The question here is which pressure brings the minimum direct gap of BP (zinc blende) to 3.422 eV, within 0.005 eV. We answer it with PBE calculations in GPAW 26.7.0. The choice is limited to the settings that can actually be calculated, namely 0, 3, 6 and 12 GPa.

The first run, at 0 GPa, gives 3.395 eV. The opening run sat at one end of the range of settings, and its value was too low. With only one direction left to explore, we move to 6 GPa, which produces 3.447 eV. Drawing a straight line through the last two results puts the target near 3.1 GPa. We take 3 GPa, the closest setting on offer, and get 3.421 eV. This is close enough to the target of 3.422 eV, and the search stops.